The aim here is to find the share of Si replaced by Co that gives Si9GeSnC (Cm) a density of states near the Fermi level of 0.175 states/eV per atom, within 0.010 states/eV per atom. All runs use PBE, in CP2K 2026.2. All structures had first been relaxed with PBEsol. Values can be obtained at 0, 3.7, 5.56 and 11.11 %, but not in between.

Starting at 11.11 %, the value is 0.322 states/eV per atom. Too high a result at the end of the range leaves only one direction open. The first run gave such a result. The next run therefore uses 5.56 %. It yields 0.222 states/eV per atom. By a linear estimate from the last two runs, the target lies at about 3.0 %. The next run is at 3.7 %, the closest setting. It gives 0.177 states/eV per atom. With this, the target is reached. Three runs were needed in total.

The table that follows summarises the runs. Their order is the order of calculation.

| share replaced (%) | DOS within 0.4 eV of the Fermi level (states/eV per atom) |
|---|---|
| 11.11 | 0.322 |
| 5.56 | 0.222 |
| 3.7 | 0.177 |